Calculations with HSE06 in VASP 6.6.1 are used to find the thickness of a hydrogen-capped film with (111) faces at which Ge (diamond) attains a minimum direct gap of 1.25 eV, to within 0.02 eV. A relaxation with PBE preceded these calculations and supplied the crystal structures. Calculations are available only at the settings 6.7, 10, 13.3 and 16.6 Å.

A first calculation at 10 Å yields 1.02 eV. This value is too low, and a single run does not show which direction to take, so a second run is made at 13.3 Å. It gives 0.91 eV. The direction was wrong. A run on the other side, at 6.7 Å, yields 1.26 eV. The target of 1.25 eV is thereby met within the tolerance, and the search ends after three runs.